The aim was to find the biaxial strain in the (111) plane at which the minimum direct gap of ZnSe (zinc blende) came to 2.25 eV, within 0.01 eV. The runs used HSEsol in VASP. All crystal structures had been relaxed beforehand using PBEsol. Only a fixed set of settings was available for the simulations: -1, 0, +1 and +2 %.

At 0 %, the starting point, the result was 2.38 eV. The value was above the target, but one run gave no direction, so the next was made at +2 %, giving 2.12 eV. A straight line through the last two runs reached the target at about +1.0 %. The nearest available setting was +1 %, which gave 2.25 eV. With that, the target of 2.25 eV was met, and the search stopped.